The aim is to find, among 10 films that contain aluminium, one whose electron affinity comes to 2.7 eV, within 0.1 eV. I ran PBEsol in VASP for one candidate at a time.

Each candidate's band gap is known from earlier calculations and is given in the following table.

```
candidate           crystal structure                     film  band gap (eV)
AlBN2(11-20)                      R3m                    8.5 Å          2.397
AlGaSbAs(11-20)                   R3m                   10.5 Å          0.473
AlB3As2P2(010)                     Cm                    3.4 Å          1.318
ScAl5O9(0001)                       –  13 Å, Sc at the surface          1.882
AlGa3In2As6(10-10)               P31m                   12.3 Å          0.989
Sc2Al3InN6(10-10)                P31m                    9.8 Å          2.108
AlGa2In3P6(100)                    C2                   18.0 Å          1.171
Al3In2As5(11-20)                  R3m                    4.1 Å          1.714
GaAlN2(100)                    Pca2_1                   13.6 Å          2.226
AlGaInSb3(010)                     Cm                   13.3 Å          0.597
```

Among films that contain aluminium, the earlier calculations mostly pair a larger band gap with a smaller electron affinity. I applied this rule only to films that contain aluminium when choosing the next candidate.

I started with Al3In2As5(11-20), whose electron affinity came out as 3.7 eV.

The value lies above the target, so I went on to AlBN2(11-20), whose band gap is larger (2.397 eV). It gave 2.7 eV.

That matches the target of 2.7 eV within the tolerance, which makes this crystal the one sought. The search took two runs.